Searching crystals of space group P-4 that contain sulfur for one with a wanted band gap

Here is how I searched the 9 crystals of space group P-4 that contain sulfur for one with a band gap of 2.20 eV, to within 0.07 eV. Each band gap was calculated separately with HSE06@PBE in GPAW 26.7.0. I should add that the structures used here had already been relaxed with PBEsol. The table below lists the mean atomic mass of each candidate, which was already known.

```
candidate     mean atomic mass (u)
ZnHgSiSe2S2                     74
ZrSnSe2S2                       72
AlGaAg2Se2S2                    67
NaLi3Ga4S8                      36
GaAgSeS                         72
Mg5Cd3S8                        45
AlAgSeS                         61
Na6AsPS8                        31
Na3LiGa4S8                      38
```

In earlier results for crystals of space group P-4 that contain sulfur, the ones with a higher mean atomic mass mostly have a smaller band gap, so I picked candidates with that in mind.

1. For ZrSnSe2S2, the first one I calculated, the result was 1.98 eV.
2. The value fell short, so I went on to AlGaAg2Se2S2, whose mean atomic mass of 67 u is lower. It came out at 2.23 eV.

That makes this crystal the one being looked for, and the search stops here.